### The band gap of crystals that contain arsenic: looking for a match

Here we ask which of 8 crystals that contain arsenic comes within 0.05 eV of a band gap of 0.71 eV. Calculations with WC in GPAW are run for one candidate after another. The atomic positions and cell shapes were relaxed in advance, using PBE.

The mean atomic mass of the candidates is already available and is listed here.

| candidate | structure | mean atomic mass (u) |
|---|---|---|
| HgAs2O6 | P-31m | 49.60 |
| BiAsO4 | P-4m2 | 57.98 |
| Cu2GeAsP | P4mm | 61.12 |
| Fe2As | P4/nmm | 62.20 |
| Zn2As2O7 | C2/m | 35.69 |
| Ga2AsP | R3m | 61.34 |
| AlB4SbAs4 | Cm | 49.17 |
| Ga5AsP4 | Cm | 54.74 |

When choosing among crystals that contain arsenic, it helps that a higher mean atomic mass has mostly gone with a smaller band gap in earlier results for such crystals. We let this guide the search.

Our first calculation is for Fe2As, with a result of 0.00 eV.

That is too low, so next we take a crystal with a lower mean atomic mass: HgAs2O6, whose mean atomic mass is 49.60 u. It gives 0.68 eV.

So this crystal is the one we were searching for, and we can stop here.